The task is to find, among 9 crystals of space group P-6m2 that contain nitrogen, one whose maximum zone-centre phonon frequency without LO shift is 843.24 cm⁻¹ within 20.00 cm⁻¹. Calculations use rVV10 in the unnamed plane-wave code, one crystal at a time. For each candidate, the mean nearest-neighbour distance from earlier calculations is as follows.

| candidate | mean nearest-neighbour distance (Å) |
|---|---|
| GaN | 1.8710 |
| MnBN2 | 1.6377 |
| AlBPN | 1.8338 |
| RuBN2 | 1.7537 |
| Al2B2SbN3 | 2.1995 |
| BN | 1.4528 |
| Al2B2PN3 | 1.8623 |
| Al2B2AsN3 | 1.9098 |
| In2PN | 2.3508 |

Among crystals of space group P-6m2 that contain nitrogen, a larger mean nearest-neighbour distance has mostly gone with a lower maximum zone-centre phonon frequency without LO shift in earlier results, and the choice follows this.

The search starts with In2PN, which gives 447.58 cm⁻¹. To bring the value up, Al2B2AsN3 follows, whose mean nearest-neighbour distance of 1.9098 Å is smaller. Result: 891.92 cm⁻¹. Above the target. A larger mean nearest-neighbour distance is tried with Al2B2SbN3 (2.1995 Å), which gives 663.26 cm⁻¹. No match found. The expected mean nearest-neighbour distance runs from 1.9098 Å to 2.1995 Å, based on the results so far and the search rule. No untried candidate lies in this interval. The nearest result was that of Al2B2AsN3, at 891.92 cm⁻¹.